**SrBiSbO6 (P312): finding the pressure that gives a chosen volume per atom**

For SrBiSbO6 (P312), the volume per atom depends on the pressure. Runs with PBE+D3 in CP2K are used to find where it equals 13.840 Å³, within 0.100 Å³. Runs are possible at 0, 5, 10, 15 and 20 GPa and at no other setting.

A first calculation at 0 GPa gives 16.099 Å³. The current value is too high. Since pressure lowers the volume per atom, the setting should move accordingly. The next run uses 5 GPa. Its value is 15.126 Å³. The last two runs define a straight line. It meets the target at roughly 11.6 GPa, so the next run is at 10 GPa. The value is 14.377 Å³. By a linear estimate, the target lies at about 13.6 GPa. The closest setting we can use is 15 GPa, which gives 13.775 Å³. The result falls within the tolerance around the target. The search is complete after four runs.